## Which of the crystals that contain potassium has the wanted Young's modulus

Here's a search through 12 crystals that contain potassium for a Young's modulus of 100.2 GPa (tolerance 3.0 GPa). Each Young's modulus is a MACE-MPA-0 calculation in MACE, done one candidate at a time. Earlier calculations give the following formation energy for the candidates:

| candidate | structure | formation energy (eV/atom) |
|---|---|---|
| K3TaNb2O9 | Cm | -2.67 |
| RbKSn2O3 | R-3m | -1.56 |
| K8TiPbO8 | P1 | -1.80 |
| Rb3KSn2I12 | P1 | -1.04 |
| K2SrC2O6 | R-3m | -2.18 |
| KHf2RuO6 | C2/m | -2.51 |
| KLiTi4O8 | F-43m | -2.82 |
| K2Si2O5 | I4_1/a | -2.68 |
| KLuSn2O6 | P4/mmm | -2.13 |
| RbKTe3 | Cmc2_1 | -0.74 |
| KLaHfO4 | P4/nmm | -3.26 |
| K2La2Sb2O | Imm2 | -1.35 |

Looking at earlier results for crystals that contain potassium, those with a higher formation energy tend to have a lower Young's modulus. I used that to pick candidates.

First up: K2La2Sb2O, with a Young's modulus of 43.1 GPa. Too low. Moving to a lower formation energy, the next candidate is K2SrC2O6 (-2.18 eV/atom), which gives 50.6 GPa. That's too low, so next is a crystal with a lower formation energy: KLiTi4O8, at -2.82 eV/atom. It gives 73.4 GPa. Since the result is below the target, I picked a crystal with a lower formation energy, KLaHfO4 with -3.26 eV/atom, and got 100.5 GPa. This one meets the target of 100.2 GPa, so the search ends here after four runs.